# Screening of crystals of three elements by band gap

The band gap was to come to 2.80 eV, within 0.20 eV, for one of 16 crystals of three elements. The candidates were calculated singly with G0W0@PBEsol in VASP. Before these calculations, the structures had been relaxed with r2SCAN+D3(BJ).

The candidates, with their mean atomic mass as already known:

```json
[
  {"candidate": "H2SeO3", "structure": "P1", "mean atomic mass (u)": 21},
  {"candidate": "Ga2TeSe", "structure": "R3m", "mean atomic mass (u)": 87},
  {"candidate": "Be2Br3Cl", "structure": "Cm", "mean atomic mass (u)": 49},
  {"candidate": "H3C4O", "structure": "P2_1/c", "mean atomic mass (u)": 8},
  {"candidate": "BiSbS3", "structure": "C2/m", "mean atomic mass (u)": 85},
  {"candidate": "AlB3N4", "structure": "P-6m2", "mean atomic mass (u)": 14},
  {"candidate": "BiSBr", "structure": "Pnma", "mean atomic mass (u)": 107},
  {"candidate": "ZrHfS4", "structure": "P-3m1", "mean atomic mass (u)": 66},
  {"candidate": "ZrHf4S10", "structure": "C2/m", "mean atomic mass (u)": 75},
  {"candidate": "Ga2TeSe", "structure": "P6_3mc", "mean atomic mass (u)": 87},
  {"candidate": "In4Se3S", "structure": "P3m1", "mean atomic mass (u)": 91},
  {"candidate": "HfSnS4", "structure": "P-3m1", "mean atomic mass (u)": 71},
  {"candidate": "H3SeC4", "structure": "P2_1/c", "mean atomic mass (u)": 16},
  {"candidate": "Ga2SeS", "structure": "P-6m2", "mean atomic mass (u)": 63},
  {"candidate": "W2SeS3", "structure": "Cm", "mean atomic mass (u)": 90},
  {"candidate": "ZrHfCl8", "structure": "P2", "mean atomic mass (u)": 55}
]
```

Previous results for crystals of three elements indicated that the band gap mostly fell as the mean atomic mass rose, those with a higher mean atomic mass having a smaller band gap. The search followed this.

The search began with H3C4O, which gave 5.01 eV.

The value was above the target. A higher mean atomic mass was needed, and Be2Br3Cl, at 49 u, gave 7.84 eV.

With Be2Br3Cl, the result moved away from the target despite its mean atomic mass. The rule of thumb did not hold here, and the search went on. Since the value exceeded the target, BiSBr, with its higher mean atomic mass of 107 u, was taken next, giving 2.68 eV.

This crystal met the target within the tolerance, so the search ended here.